At which pressure does the lattice parameter a of Ti (hcp) reach 2.874 Å, within 0.002 Å? Calculations with PBEsol in VASP 6.6.1 answer this. For this question the available settings are 0, 1.5, 3 and 4.5 GPa. No other values can be computed.

Starting at 1.5 GPa, the calculation gives 2.884 Å.

It is known that pressure usually shortens the lattice parameters. As the value obtained so far is too high, the search moves to 3 GPa, and the result there is 2.873 Å.

The target, 2.874 Å, is reached within the tolerance, so the search ends.

By interpolation between the runs, the setting for exactly 2.874 Å is about 2.86 GPa.